For GeSb2Te3Se (Imm2), I searched for the pressure that brings the lattice parameter c to 11.83 Å ± 0.03 Å. All runs used PBE in SIESTA. I can only run calculations at the following settings: 0, 1, 2 and 3 GPa.

I started at 0 GPa and obtained 12.31 Å. The value so far is too high. Since pressure usually shortens the lattice parameters, I moved to 1 GPa, which gave 12.02 Å.

From a straight line through the last two runs I expected the target near 1.7 GPa. The run at 2 GPa, the nearest setting, gave 11.84 Å. The result lies within the tolerance of the target, so no further runs are needed.